**Which pressure gives Ru (hcp) the wanted c-axis product of resistivity and mean free path**

The goal is the pressure that brings the c-axis product of resistivity and mean free path of Ru (hcp) to 3.706 ×10⁻¹⁶ Ω m², with a tolerance of 0.005 ×10⁻¹⁶ Ω m². The runs use PBEsol in VASP. The available runs cover 0, 4, 8, 12 and 16 GPa and no other settings.

The first run, at 0 GPa, gives 3.756 ×10⁻¹⁶ Ω m². An extreme setting gives the first value, and that value is too high. The search therefore continues on the one remaining side with 8 GPa, which returns 3.708 ×10⁻¹⁶ Ω m². That is within the tolerance, which ends the search after two runs.